For Zr4HfN5 (Immm), the share of Zr replaced by Ti is sought at which the density comes to 8.4 g/cm³, within 0.1 g/cm³. Each run is a calculation with PBEsol in VASP. The set of settings at which calculations were possible is limited to 0, 25, 50, 75 and 100 %.

Calculated at 50 %, the value is 8.1 g/cm³.
Being too low, the first value calls for a second run, since the appropriate direction cannot be inferred from one result. At 75 %, the value is 7.8 g/cm³.
Drawing a straight line through the two most recent results suggests about 25 %. The run is therefore made at 25 %, the nearest available setting, and yields 8.4 g/cm³.
Since this agrees with the target of 8.4 g/cm³ to within the tolerance, the search concludes after three runs.